The task is to find, among 11 crystals of space group P4/nmm that contain fluorine, a crystal with an elastic constant C13 of 26 GPa, within 1 GPa. Candidates are calculated one at a time with PET-OMAD-S in UPET 0.3.1. Values of mean nearest-neighbour distance for all candidates are available from previous calculations:

| candidate | mean nearest-neighbour distance (Å) |
|---|---|
| BaIF | 2.965 |
| SrZnAsF | 2.509 |
| CaZnSbF | 2.536 |
| BaAgSF | 2.628 |
| BaClF | 2.813 |
| CaAgTeF | 2.627 |
| BaCuSF | 2.493 |
| CaClF | 2.531 |
| BaAgTeF | 2.756 |
| BaBrF | 2.891 |
| SrAgTeF | 2.685 |

In earlier results for crystals of space group P4/nmm that contain fluorine, the elastic constant C13 is mostly lower when the mean nearest-neighbour distance is larger. This relation is used to select the next candidate.

First, CaClF is calculated. Its elastic constant C13 is 45 GPa.

The value lies above the target, so BaIF, whose mean nearest-neighbour distance is larger at 2.965 Å, is calculated next. It gives 26 GPa.

This matches the target within the tolerance, so this crystal is the one sought.